**On the pressure required for a given density of MgZn3Se2S2 (P3m1)**

At what pressure does the density of MgZn3Se2S2 (P3m1) reach 4.483 g/cm³, to within 0.040 g/cm³? This question is addressed here by calculations with PBE+D3(BJ) in SIESTA 5.4.2. The set of settings at which calculations were possible is limited to 0, 2, 4 and 8 GPa.

A first run is made at 2 GPa, giving 4.256 g/cm³. The value obtained so far is too low. Since pressure raises the density, the next run uses 8 GPa, which gives 4.574 g/cm³. The target falls between the values found at 2 GPa and 8 GPa. An intermediate setting, 4 GPa, is chosen next and gives 4.367 g/cm³. Between the adjacent settings 4 GPa and 8 GPa the result passes the target of 4.483 g/cm³, but neither lies within the tolerance. The nearest result is that of 8 GPa, namely 4.574 g/cm³. By linear interpolation, the target would be reached at about 6.2 GPa.